Which biaxial strain in the (0001) plane gives MoSeS (P6_3mc) a minimum direct gap of 1.661 eV, within 0.020 eV? Runs with LDA in Quantum ESPRESSO are used to find it. The crystal structures were relaxed with rev-vdW-DF2 before these calculations. Runs are available only at -1, 0, +1 and +2 %.

Starting at +1 %, the calculation gives 1.446 eV. This is below the target. A second run at +2 % is needed to see the trend. It gives 1.353 eV.

A straight line through the last two results meets the target near -1.3 %. The run at -1 % gives 1.654 eV. No further runs are needed. The tolerance is met.